Target: mean nearest-neighbour distance of 1.724 Å for B3P2N (Imm2), within 0.001 Å. Setting to vary: biaxial strain in the (100) plane. Calculations with PBEsol in ABINIT. Settings are limited to 0, +1, +2 and +3 %. Other values cannot be run.

First calculation at 0 % gives 1.715 Å.

Value too low at this point. Stretching a crystal usually moves its atoms apart, so we try +1 % next. The run gives 1.724 Å. The result is within the tolerance. The search is finished after two runs.